Finding the biaxial strain in its plane at which WMoSe4 (single layer) reaches the wanted minimum direct gap

Using PBEsol in VASP 6.6.1, we search for the biaxial strain in its plane at which the minimum direct gap of WMoSe4 (single layer) equals 1.487 eV within 0.010 eV. The available settings are limited to 0, +1, +2 and +3 %.

Starting at 0 % gives 1.554 eV.

Since the first run, at an extreme setting, came out too high, settings on only one side are left. Next: +1 %, giving 1.486 eV.

The result meets the target of 1.487 eV within tolerance, and the search is complete.

Between the runs, linear interpolation places exactly 1.487 eV at about +0.99 %.